A search among crystals that contain germanium for a given minimum direct gap

The target is a minimum direct gap of 0.7 eV, within 0.1 eV. There are 12 crystals that contain germanium to choose from. Each is calculated in turn with GLLB-SC in GPAW 26.7.0. Before these calculations, the structures had been relaxed with rVV10.

The table below gives the mean atomic mass of each candidate, which is already known.

```
candidate    structure  mean atomic mass (u)
HfTiGe2Te8          Cm                 116.0
Ge3SnI8           R-3m                 112.6
Sc2Ge2Se5        P-3m1                  70.0
In3GeSbSe7        P3m1                  91.0
GeSnBi4Te8        C2/m                 146.3
GeSb4Te7         P-3m1                 121.1
SiGeP2            P3m1                  40.7
GeBi2Sb2Se7       P3m1                 107.2
Ge2SeS          P2_1/m                  64.1
GeBiSbTe4          R3m                 130.5
GeSnBi4S8         C2/m                  91.7
GeSnBi4Se8        C2/m                 118.5
```

For crystals that contain germanium, earlier results link the mean atomic mass and the minimum direct gap. A higher mean atomic mass mostly means a smaller minimum direct gap. The choice of candidates follows this rule.

First, Ge2SeS is calculated. The result is 2.1 eV. Since the value is too high, we move to a higher mean atomic mass. The candidate is GeSb4Te7 (121.1 u), which gives 0.4 eV. Joining the last two results by a straight line points to a mean atomic mass near 111.0 u. Ge3SnI8 is nearest among those left, with 112.6 u, and gives 2.8 eV. A straight line through the last two points suggests a mean atomic mass of about 120.0 u. The candidate left that comes nearest is GeSnBi4Se8, with 118.5 u. It gives 0.8 eV. The value fits the target within the tolerance. The search ends after four runs.